### Finding the pressure that gives Li2Te (antifluorite) a chosen longitudinal speed of sound

We want the pressure that brings the longitudinal speed of sound of Li2Te (antifluorite) to 4.011 km/s, to within 0.020 km/s. Calculations with PBEsol in Quantum ESPRESSO are used to find it. Only the settings 0, 1.5, 3 and 4.5 GPa can be used for runs.

Our first setting is 0 GPa. The result is 3.863 km/s. The first run used the setting at one end of the available range, and its result was too low. That leaves only the settings on one side, so the workflow moves on to 1.5 GPa, which gives 4.017 km/s. The result is within the tolerance, which ends the search. If one interpolates between the runs, 4.011 km/s itself falls at about 1.44 GPa.